## Locating the biaxial strain in the (001) plane that yields a desired effective electron mass for Ga2TeS2 (I4_1md)

We determine the biaxial strain in the (001) plane at which Ga2TeS2 (I4_1md) attains an effective electron mass of 0.396 mₑ to within 0.004 mₑ, using LDA in SIESTA 5.4.2. The crystal structures were relaxed beforehand with PBEsol. Calculations are available only at 0, +1.2, +2.4 and +3.6 %.

A first calculation at +3.6 % returns 0.460 mₑ. The opening run at the edge of the range produced a value that is too high. With one side excluded, the search continues at +1.2 %, which yields 0.394 mₑ. The search is complete after two runs, since this value matches the target within the tolerance.